At which pressure does the change in volume per atom of Si (Cmcm) reach −6.5 %, to within 0.3 %? Calculations with PBE in CP2K 2026.2 answer this. Calculations are limited to 2, 4, 6 and 8 GPa.

A first run is made at 8 GPa. It gives −8.3 %. Since the first run sat at the edge of the available settings and its value was too low, the remaining settings all lie on one side. Of these, 4 GPa is tried next and gives −4.6 %. A straight line through the two latest points meets the target at roughly 6.1 GPa. Next is 6 GPa, the nearest available, giving −6.6 %. That is within the tolerance, so the search ends here.